Reaching a set density in AlSb (zinc blende) by adjusting the pressure

At which pressure does the density of AlSb (zinc blende) come to 4.350 g/cm³, within 0.007 g/cm³? Calculations with rSCAN in GPAW 26.7.0 answer this. Results are available for 0, 0.5, 1 and 2 GPa, and nowhere in between.

The search opens with a run at 0 GPa, which gives 4.208 g/cm³. The value so far is too low. Since pressure raises the density, the next run uses 1 GPa, which gives 4.281 g/cm³. A straight line through the last two runs reaches the target at about 1.95 GPa. The nearest available setting is 2 GPa, which gives 4.351 g/cm³. This is within the tolerance, so the search ends here.